Looking through crystals of four elements for a target effective hole mass

Which of 10 crystals of four elements has an effective hole mass of 1.436 mₑ, within 0.060 mₑ? We calculate the effective hole mass with r2SCAN in VASP 6.6.1, one candidate at a time. Before these calculations, the structures had been relaxed with another method, PBEsol.

We start from the band gap of each candidate, which earlier calculations have already provided:

| candidate | band gap (eV) |
|---|---|
| La2ScAlO6 (I4/m) | 4.02 |
| YInSi2O7 (C2) | 4.35 |
| NaLaMg4Sb4 (P2/m) | 0.82 |
| HfTiN2O (Cm) | 1.87 |
| ZnSnBi2O6 (R3) | 3.47 |
| La2ZrZnO6 (R-3) | 4.32 |
| Rb2KInF6 (Fm-3m) | 6.27 |
| MgZnSn2O6 (R3) | 2.62 |
| ZnAlInO4 (R3m) | 2.41 |
| CsRbK2Se6 (Cm) | 0.95 |

In earlier results for crystals of four elements, the band gap and the effective hole mass mostly rise together, so a larger band gap points to a larger effective hole mass. This guides the choice. The search starts with ZnAlInO4, which gives 2.202 mₑ. Too high. The next choice is NaLaMg4Sb4, with a smaller band gap of 0.82 eV, and it yields 0.277 mₑ. The linear estimate from the last two results is a band gap of about 1.78 eV. The closest remaining candidate is HfTiN2O, with 1.87 eV, and it yields 0.819 mₑ. The search ends without finding the crystal. As the rule guiding the search and the results so far suggest, its band gap should be between 1.87 eV and 2.41 eV. No candidate that has not yet been tried lies in this interval. Of the crystals computed, HfTiN2O gave the closest value, 0.819 mₑ.